We want the biaxial strain in the (001) plane at which TiSiGe (C2/c) has an in-plane stress of 3.5 GPa, give or take 0.4 GPa. To find it we run PBEsol calculations with VASP. Keep in mind, though, that runs are possible at -1.6, -0.8, +0.8 and +1.6 % and nowhere in between.

Beginning at -1.6 %, the result is -5.4 GPa. The value so far is too low, and since more stretching needs more tensile stress, the next setting to try is -0.8 %, which gives -2.6 GPa. From the last two runs, a straight line suggests about +0.94 %. So +0.8 % is next, being the nearest we have, and it comes out at 2.4 GPa. We're heading in the right direction, just not far enough yet. Going on to +1.6 % gives 4.5 GPa. The target of 3.5 GPa lies between the results for the neighbouring settings +0.8 % and +1.6 %, and since there is nothing available between them and neither result is within the tolerance, no setting meets the target. The closest is +1.6 %, with 4.5 GPa. A straight line between the two would hit the target at about +1.22 %.

The following table lists each of these runs, from the first one to the last.

\begin{tabular}{lr}
\hline
strain (\%) & in-plane stress (GPa) \\
\hline
-1.6 & -5.4 \\
-0.8 & -2.6 \\
0.8 & 2.4 \\
1.6 & 4.5 \\
\hline
\end{tabular}